We search 8 crystals of three elements for a Sommerfeld coefficient of 1.64 mJ/(K²·mol of atoms), within 0.03 mJ/(K²·mol of atoms), running PBEsol+DMFT in w2dynamics for one candidate at a time. Before these calculations, the structures were relaxed with r2SCAN. The DMFT results are for the paramagnetic state at 600 K. The candidates and their quasiparticle mass enhancement, as found in earlier calculations, are these:

| candidate | structure | mass enhancement |
|---|---|---|
| In3Ru2Pb | Fmmm | 1.12 |
| TiWSi4 | F222 | 1.06 |
| HfNbSi | Ima2 | 1.06 |
| RuWO4 | Cmmm | 1.35 |
| Ta3NbSi2 | Fmm2 | 1.03 |
| NbAl5Rh4 | P4/mmm | 1.08 |
| CoAuSn2 | P-3m1 | 1.26 |
| TaV3C4 | Pm-3m | 1.20 |

Earlier results for crystals of three elements show that those with a larger quasiparticle mass enhancement mostly have a larger Sommerfeld coefficient. We use this to guide the choice.

The calculation for Ta3NbSi2, our first candidate, gives a Sommerfeld coefficient of 1.16 mJ/(K²·mol of atoms). Because the result is too low, In3Ru2Pb is calculated next. Its quasiparticle mass enhancement of 1.12 is larger, and it yields 1.41 mJ/(K²·mol of atoms). A straight line through the last two results puts the target at a quasiparticle mass enhancement of about 1.20. Of the remaining candidates, TaV3C4 comes closest, with 1.20, and gives 1.57 mJ/(K²·mol of atoms). Drawing a straight line through the two latest results gives a quasiparticle mass enhancement of about 1.23. We take CoAuSn2, at 1.26 the closest of those left, and get 1.62 mJ/(K²·mol of atoms). That matches the target within the tolerance. This crystal is the one we were looking for.